## Search over strain along [001] under uniaxial stress for a set transverse strain in GaIn5As5N (Cm)

The question is at what strain along [001] under uniaxial stress the transverse strain of GaIn5As5N (Cm) reaches 0.531 %, to within 0.050 %. It is answered by calculations with LDA in SIESTA 5.4.2. Runs can only be done at -1.5, -0.75, +0.75 and +1.5 %. Nothing in between is available.

Starting at +0.75 %, the result is -0.252 %.

Current result too low. Physically, a crystal that is stretched in one direction usually shrinks across it. That points towards -1.5 %, which returns 0.503 %.

That is near enough to 0.531 %. Search finished after two runs.